Calculations with PBE in CP2K were used to find which of 10 films with (11-20) faces that contain antimony has an ionisation energy of 3.9 eV, within 0.1 eV. We calculated one candidate at a time. The crystal structures had been relaxed beforehand with a different method, LDA. Previous calculations give the band gap of all candidates. They are summarised in the table that follows.

\begin{tabular}{lrrr}
\hline
candidate & crystal structure & film & band gap (eV) \\
\hline
GaInSbAs(11-20) & R3m & 4.3 Å & 1.387 \\
Ga3SbP2(11-20) & P3m1 & 7.9 Å & 0.870 \\
Al2InBSb4(11-20) & R3m & 4.2 Å & 1.266 \\
Na2YSbF8(11-20) & – & 8 Å, Sb at the surface & 4.814 \\
Al5SbAs3P(11-20) & R3m & 8.1 Å & 0.924 \\
CaZn2Sb2(11-20) & P-3m1 & 8.7 Å & 0.703 \\
GaInSb2(11-20) & P3m1 & 4.4 Å & 1.280 \\
ScNbCo2Sb2(11-20) & R3m & 4.2 Å & 0.166 \\
GaAlSb2(11-20) & R3m & 8.6 Å & 0.634 \\
Ga3SbAsP(11-20) & P3m1 & 4.0 Å & 1.530 \\
\hline
\end{tabular}

The search is guided by a trend seen in earlier results for films with (11-20) faces that contain antimony. In these, a larger band gap is mostly accompanied by a higher ionisation energy.

The first candidate was GaAlSb2(11-20), with an ionisation energy of 4.6 eV.

With the result above the target, we turned to ScNbCo2Sb2(11-20), whose band gap of 0.166 eV is smaller. It yielded 3.9 eV.

It is therefore the crystal that was looked for. The search required two runs.